The goal is to find, among 13 crystals of space group Immm, a crystal with a mean nearest-neighbour distance of 2.048 Å. A deviation of 0.020 Å is accepted. The mean nearest-neighbour distance of each candidate is computed separately with HSE06 in the unnamed code. The known mean atomic mass of each candidate is given in the following table.

\begin{tabular}{lr}
\hline
candidate & mean atomic mass (u) \\
\hline
VCu2 & 59.34 \\
Lu2TaN3O & 84.13 \\
Y2TaN3O & 59.54 \\
PtRu2 & 132.41 \\
La2TaN3O & 73.83 \\
Sr2PdO3 & 54.94 \\
TiSn3O8 & 44.33 \\
TaAl2N3O & 41.85 \\
Ir3SiO8 & 61.06 \\
Hf2SiSnO8 & 52.65 \\
Ti3VO8 & 26.88 \\
Hf3TiO8 & 59.28 \\
Sc2TaN3O & 46.98 \\
\hline
\end{tabular}

Within crystals of space group Immm, the mean atomic masses and mean nearest-neighbour distances from earlier results mostly rise together. A higher mean atomic mass thus points to a larger mean nearest-neighbour distance. This guides which candidate is tried next.

The calculation for Hf3TiO8 comes first. It yields 2.011 Å.

This is too low. A crystal with a higher mean atomic mass is next: Ir3SiO8, with 61.06 u. It gives 1.849 Å.

For Ir3SiO8, the result went the wrong way. The mean atomic mass alone does not determine the outcome. With the value below the target, Lu2TaN3O is chosen for its higher mean atomic mass of 84.13 u. Its result is 2.037 Å.

This crystal fulfils the target of 2.048 Å. The search is complete.